# A worked example: setting the density of PbZrO3 (cubic perovskite) through the pressure

Here the aim is to adjust the pressure until the density of PbZrO3 (cubic perovskite) comes within 0.020 g/cm³ of 8.142 g/cm³. Each run is a calculation with PBE in Quantum ESPRESSO. It should be kept in mind that runs are possible at 0, 2, 4, 6 and 8 GPa and at no other settings.

We begin at 0 GPa and obtain 7.851 g/cm³. The current value is too low. From physics we expect the following: pressure raises the density. Following this, we continue with 4 GPa and obtain 8.043 g/cm³.

Assuming a straight line through the two most recent points, we expect the target at about 6.1 GPa. The run at 6 GPa, the nearest available setting, gives 8.134 g/cm³. The result meets the target of 8.142 g/cm³ within the tolerance, and no further runs are needed.